Question: which of 8 crystals that contain magnesium reaches a longitudinal speed of sound of 5.834 km/s, within 0.070 km/s? I compute candidates one by one using MACE-MPA-0 in MACE.

The table below lists the volume per atom of every candidate, taken from earlier calculations.

<table>
<tr><th>candidate</th><th>structure</th><th>volume per atom (Å³)</th></tr>
<tr><td>Mg4VN4</td><td>P-43m</td><td>12.30</td></tr>
<tr><td>MgMoPb2O6</td><td>C2/m</td><td>13.10</td></tr>
<tr><td>MgCdGe2O6</td><td>R3</td><td>10.90</td></tr>
<tr><td>SrMgO2</td><td>Pnma</td><td>14.29</td></tr>
<tr><td>SrMgS2</td><td>P4/mmm</td><td>23.46</td></tr>
<tr><td>Mg3Zn2CdSe6</td><td>P3m1</td><td>26.51</td></tr>
<tr><td>MgNb2S4</td><td>Pnnm</td><td>18.04</td></tr>
<tr><td>MgZn3Sn2O8</td><td>R-3m</td><td>11.88</td></tr>
</table>

Guide for the choice: in earlier results for crystals that contain magnesium, crystals with a larger volume per atom have mostly had a lower longitudinal speed of sound. Starting with Mg3Zn2CdSe6, I obtain 4.186 km/s. That is too low, so I turn to a crystal with a smaller volume per atom: MgNb2S4, at 18.04 Å³. It gives 6.073 km/s. The result is above the target. Next is SrMgS2, whose volume per atom is larger at 23.46 Å³. It gives 5.788 km/s. This is the crystal I was looking for, so the search ends here.